The aim is to find, among 11 films that contain lithium, a crystal whose work function is 3.990 eV to within 0.030 eV. Candidates were calculated one after another using LDA in GPAW 26.7.0. The following table lists the mean nearest-neighbour distance of each candidate, taken from earlier calculations.

```
candidate       crystal structure                     film  mean nearest-neighbour distance (Å)
LiAl(110)                       –  11 Å, Li at the surface                               2.6957
Li2Mg(0001)                     –  15 Å, Mg at the surface                               3.0087
Li3Sb(111)             Cu3Au type                    9.5 Å                               2.8465
Li2AgSn(110)              Heusler                    6.7 Å                               2.6713
Li2AgPd(110)              Heusler                    8.4 Å                               2.5610
LiAg(0001)                      –  10 Å, Ag at the surface                               2.6250
Li3Al5Cd2(110)                  –  11 Å, Cd at the surface                               2.7294
LiZrSiP(100)               P4/nmm                    7.1 Å                               2.4266
LiMg2Ga(110)              Heusler                    9.2 Å                               2.8085
LiFeS2(10-10)               P-3m1                   11.6 Å                               2.2523
LiAu(0001)                      –  10 Å, Au at the surface                               2.5503
```

Within films that contain lithium, the mean nearest-neighbour distance and the work function have mostly moved in opposite directions in earlier results, those with a larger mean nearest-neighbour distance having a smaller work function. The next candidate is chosen accordingly.

1. Starting with LiAg(0001), the result is 4.351 eV.
2. As the result exceeds the target, the search moves to a larger mean nearest-neighbour distance. The next candidate, Li3Sb(111) (2.8465 Å), yields 4.065 eV.
3. The value lies above the target. Li2Mg(0001), whose mean nearest-neighbour distance is larger at 3.0087 Å, is therefore calculated next and gives 3.989 eV.

Since the value is within the tolerance, this crystal is identified as the one sought, and no further candidates need to be examined.